At which biaxial strain in the (100) plane does the band gap of AlGa5As2P4 (Cm) reach 1.000 eV, within 0.020 eV? We answer this with PBEsol calculations in VASP. We can only run the calculations at -4.5, -3, -1.5 and 0 %.

We start at 0 % and get 1.311 eV.

The value from the first run, made at the extreme setting, is too high. With only one direction left, we take −3 % next. The result is 1.011 eV.

That is within the tolerance, and the search ends after two runs.